Among 16 crystals that contain oxygen, a crystal with a mean nearest-neighbour distance of 1.8262 Å ± 0.0200 Å is sought. Candidates are calculated one after another using MACE at the MACE-MPA-0 level.

The mean atomic mass is known for all candidates, as shown in the table.

```
candidate,structure,mean atomic mass (u)
Zr5TiO6,P-6,50.0
Sr2HfTiO6,C2/m,49.8
Ti2Sn3O10,P-42_1m,40.8
BaScAlB2O7,R3,28.6
IrRu3O8,C2/m,52.0
YGaO3,R32,41.3
Ca2ZrSnO6,Amm2,38.6
Mg2HfTiO6,Fm-3m,37.1
YScSi2O7,C2,27.5
HgSnCO,R3m,86.8
Li2Pd3SO8,R-3m,35.2
GeSnO4,P2,42.6
K3NbO8,I-42m,28.2
LiTaNbAgO6,C2,48.5
GdNbO4,Cmmm,52.4
CaSO4,F-43m,22.7
```

In earlier results for crystals that contain oxygen, the mean atomic mass and the mean nearest-neighbour distance mostly rise together: a higher mean atomic mass goes with a larger mean nearest-neighbour distance. This trend is used in selecting the next candidate. Ca2ZrSnO6 was calculated first and yielded 2.0772 Å. Since the value was above the target, CaSO4 was tried next, with a lower mean atomic mass of 22.7 u. The result was 1.6004 Å. Joining the last two results by a straight line, the target corresponds to a mean atomic mass of approximately 30.2 u. The calculation for BaScAlB2O7, the nearest remaining candidate at 28.6 u, gave 1.5889 Å. The result for BaScAlB2O7 moved away from the target, contrary to the rule of thumb, so the mean atomic mass is evidently not the only factor. The search continues. As the last result is too low, Mg2HfTiO6, with a higher mean atomic mass (37.1 u), was calculated next and gave 2.1120 Å. A straight line through the last two results put the target at a mean atomic mass of about 32.5 u. Of the remaining candidates, Li2Pd3SO8 came nearest (35.2 u) and gave 1.8412 Å. This is within the tolerance of the target, so this crystal is the one sought, and the search was ended after five runs.